## Finding the strain along [001] under uniaxial stress that gives Ba3In2O6 (I4/mmm) its target minimum direct gap

We look for the strain along [001] under uniaxial stress that gives Ba3In2O6 (I4/mmm) a minimum direct gap of 1.473 eV, to within 0.005 eV, using LDA in ABINIT. Before these calculations, another method, PBEsol, relaxes the crystal structures. The only settings we can calculate are -2.4, -1.2, 0, +1.2 and +2.4 %.

We start at +1.2 % and get 1.490 eV.

The result lies above the target. To find out which way to go, we run at 0 % and get 1.474 eV.

The value is close enough to 1.473 eV, so the search closes after two runs.